The goal is a crystal with a band gap of 3.719 eV, within 0.200 eV, from among 10 crystals with the cubic perovskite structure. Each candidate is computed separately using r2SCAN+rVV10 in VASP 6.6.1.

The formation energy of each candidate is known from earlier calculations and is listed below.

| candidate | formation energy (eV/atom) |
|---|---|
| AlBiO3 | -2.3515 |
| LaCuO3 | -2.3520 |
| LaAlO3 | -3.7608 |
| RuBiO3 | -0.9113 |
| HfGeO3 | -2.3810 |
| CsCdF3 | -2.7784 |
| KCdF3 | -2.7010 |
| LaAuO3 | -1.6649 |
| TiBiO3 | -2.2366 |
| HfSnO3 | -2.6997 |

Among crystals with the cubic perovskite structure, a higher formation energy has mostly gone with a smaller band gap in earlier results. The choice of candidates follows this. For the first candidate, LaAlO3, the calculated band gap is 3.995 eV. The result exceeds the target. The next candidate should have a higher formation energy, and KCdF3, at -2.7010 eV/atom, is chosen. It yields 3.729 eV. The target was 3.719 eV. This crystal meets it within the tolerance, so the search stops here.